What number of layers puts the electron affinity of ZrSnS4 (P2/m) at 6.363 eV? Within 0.008 eV is good enough. We try settings one by one with r2SCAN+rVV10 in VASP. Runs are possible at 1, 2, 3 and 5 layers. That's the full list.

At 1 layer, the result is 6.269 eV. That's our starting point.

The first run used the extreme setting. Its value came out too low. That leaves one direction. We try 2 layers and get 6.360 eV.

Close enough to 6.363 eV. We can stop.